Searching crystals of space group I4_1md for a target minimum direct gap

The question is which of 12 crystals of space group I4_1md has a minimum direct gap of 1.97 eV, to within 0.10 eV. We answer it with r2SCAN calculations in GPAW, one candidate at a time. Earlier calculations report the formation energy of all candidates, and the table below summarises these values.

```
candidate  formation energy (eV/atom)
In2TeS2                         -0.66
Ga2TeS2                         -0.72
BaPdTe                          -1.34
SiGeO4                          -2.29
SrPdTe                          -1.27
TiSiO4                          -2.96
NbN                             -1.31
HfSiO4                          -3.10
Al2TeS2                         -1.05
ScTaO4                          -3.45
SnSiO4                          -2.21
Ba2S3                           -1.93
```

We rely on earlier results for crystals of space group I4_1md, in which a higher formation energy mostly accompanies a smaller minimum direct gap, to select among the candidates.

The search begins with TiSiO4, which yields 2.08 eV. This is too high, so we turn to a crystal with a higher formation energy: SnSiO4, with -2.21 eV/atom, gives 3.32 eV. For SnSiO4, the value departs from the target instead of approaching it, so formation energy only partly guides the choice. We proceed with further candidates. Since the result is too high, the next candidate has a higher formation energy. For SrPdTe (-1.27 eV/atom), we obtain 0.58 eV. The last two results place the target at a formation energy of about -1.75 eV/atom on a straight line. Nearest among the remaining crystals is Ba2S3 (-1.93 eV/atom), which gave 1.89 eV. This crystal is the one sought, and the search ends.